For InAgBi2 (Immm), we search for the biaxial strain in the (001) plane that gives an in-plane stress of −0.51 GPa within 0.10 GPa. The runs use PBE in VASP. Calculations are available only at -2, -1, +1 and +2 %.

We start at +2 %. This gives 0.89 GPa.

The value so far is too high. Since more stretching needs more tensile stress, the next run uses −1 %. It gives −0.55 GPa. It matches the target of −0.51 GPa within the tolerance. No further runs are needed.